I wanted the biaxial strain in the (010) plane at which Al2Sn (Immm) has a volume per atom of 20.21 Å³, to within 0.03 Å³. To find it, I ran PET-OMAD-S in UPET. I have -1.6, -0.8, 0, +0.8 and +1.6 % to choose from when setting up runs, and nothing in between.

At 0 % the result is 19.95 Å³. The result so far is too low. Since stretching a crystal usually gives it more volume, I moved to +0.8 %, which gives 20.09 Å³. From a linear estimate over the last two runs, the target should be near +1.49 %. The nearest setting I can use is +1.6 %: 20.22 Å³. That is close enough to 20.21 Å³, so I ended the search here.

Below is the full list of runs, in the same order as I carried them out.

| strain (%) | volume per atom (Å³) |
|---|---|
| 0 | 19.95 |
| 0.8 | 20.09 |
| 1.6 | 20.22 |